**Finding the biaxial strain in the (11-20) plane that gives NaRhO2 (R-3m) a chosen band gap**

The goal is to find the biaxial strain in the (11-20) plane that gives NaRhO2 (R-3m) a band gap of 1.190 eV, within 0.010 eV. Calculations with PBEsol in VASP are used for this. Results can be computed for 0, +1, +2 and +3 %, but not for any other setting.

A first run is made at +2 %. It gives 1.053 eV. So far the value is too low. A single run cannot show the direction. The next run is at 0 %. It gives 1.194 eV. This is within the tolerance. The search is complete. Between the runs, an interpolation puts exactly 1.190 eV at about +0.06 %.